Finding the strain along [001] under uniaxial stress that gives Ba2AgSi3 (Fddd) its target volume per atom

We want the strain along [001] under uniaxial stress at which the volume per atom of Ba2AgSi3 (Fddd) comes to 26.353 Å³, give or take 0.040 Å³. Calculations with PET-OMat-S+D3(BJ) in UPET 0.3.1 should tell us. We can run the calculations at -2.4, -1.2, 0, +1.2 and +2.4 % and at no other settings.

The first run, at 0 %, gives 25.923 Å³.
So far the result is too low. We know that stretching a crystal usually gives it more volume, so that points to +2.4 % as the next setting. It gives 26.343 Å³.
The search ends here, since this is within the tolerance. Total: two runs.